Goal: among 12 crystals that contain sodium, find one with a band gap of 6.669 eV, within 0.200 eV. Band gap is calculated one candidate at a time with HSE06+D3(BJ) in VASP. All structures were relaxed with PBEsol before these calculations. Mean atomic mass, already available, per candidate:

| candidate | structure | mean atomic mass (u) |
|---|---|---|
| Na3BiSe4 | I-43m | 74 |
| Na3AsSe2S2 | P2_1 | 46 |
| Na3PSe4 | I-43m | 52 |
| KNa2AuO | P4/mmm | 60 |
| Na3BrCl2 | P-6m2 | 37 |
| Na3PSe2S2 | P2_1 | 40 |
| NaF | rock salt | 21 |
| Cs2NaLaBr2Cl4 | I4/mmm | 73 |
| Na3AlP2 | Ibam | 26 |
| Na3Bi | P6_3/mmc | 69 |
| NaCl | rock salt | 29 |
| Cs2NaLaBr2Cl4 | P4/mmm | 73 |

Earlier results on crystals that contain sodium show a trend: where mean atomic mass is higher, band gap is mostly smaller. Candidates are chosen with this in mind.

Run 1, Na3PSe4: 1.986 eV.

The result is below target, so NaF, with a lower mean atomic mass of 21 u, is next. It gives 8.499 eV.

The last two points, joined by a straight line, reach the target at mean atomic mass ≈ 30 u. Next NaCl (29 u): 6.562 eV.

Target met. This crystal ends the search after three runs.